We search 13 crystals of three elements for a maximum zone-centre phonon frequency without LO shift of 310.12 cm⁻¹, allowing 10.00 cm⁻¹. The candidates are calculated one after another with LDA, using SIESTA. From earlier calculations we know the mean nearest-neighbour distance of each candidate. These values are collected below.

```
candidate              mean nearest-neighbour distance (Å)
TaAlRu2 (Heusler)                                    2.635
GePbAs2 (I-42d)                                      2.571
Al2SeS (P-6m2)                                       2.379
TaFeSb (half-Heusler)                                2.534
CdZnS2 (R3m)                                         2.359
InCu2Au (P4/mmm)                                     2.699
BaInP (P6_3/mmc)                                     2.932
AlGaSe3 (R32)                                        2.513
AlGaSe3 (R-3)                                        2.506
YTlO3 (R32)                                          2.210
ZnIn2Te4 (I-4)                                       2.675
NaZnAs (P4/nmm)                                      2.689
Co2NiSn (P4/mmm)                                     2.569
```

For crystals of three elements, earlier results show that mean nearest-neighbour distance and maximum zone-centre phonon frequency without LO shift mostly move in opposite directions: a larger mean nearest-neighbour distance usually means a lower maximum zone-centre phonon frequency without LO shift. The choice follows from this.

Our first choice is ZnIn2Te4, and its maximum zone-centre phonon frequency without LO shift is 192.14 cm⁻¹. The value falls short of the target, which points to a crystal with a smaller mean nearest-neighbour distance. AlGaSe3 (R-3) has 2.506 Å, and its calculation gives 322.48 cm⁻¹. A straight line through the last two results puts the target at a mean nearest-neighbour distance of about 2.522 Å. Among the remaining candidates, AlGaSe3 (R32) comes nearest, with 2.513 Å, and gives 319.91 cm⁻¹. No further crystals need to be checked, since this one is within the tolerance of the target.